Search over 11 crystals of two elements for a shear modulus of 103.4 GPa, within 2.0 GPa. One MACE-MPA-0 calculation per candidate, run in MACE. Known volumes per atom of the candidates, from earlier calculations:

```
candidate          volume per atom (Å³)
MgCd (Pmma)                        21.5
AuSn2 (fluorite)                   26.2
ScC (rock salt)                    12.8
Ni2Au (Immm)                       13.3
EuTe (rock salt)                   34.7
LaB6 (Pm-3m)                       10.4
TaC (zinc blende)                  13.8
PaSb2 (P4/nmm)                     27.3
YIn3 (Cu3Au type)                  25.1
Ti5Ir3 (P4/mmm)                    15.1
TaCu (C2/m)                        15.3
```

Earlier results for crystals of two elements show that those with a larger volume per atom mostly have a lower shear modulus. This guides the choice of the next candidate.

Starting with Ti5Ir3: 72.0 GPa. To bring the value up, LaB6 is chosen for its smaller volume per atom (10.4 Å³). Result: 104.3 GPa. This crystal matches the target within the tolerance, which ends the search after two runs.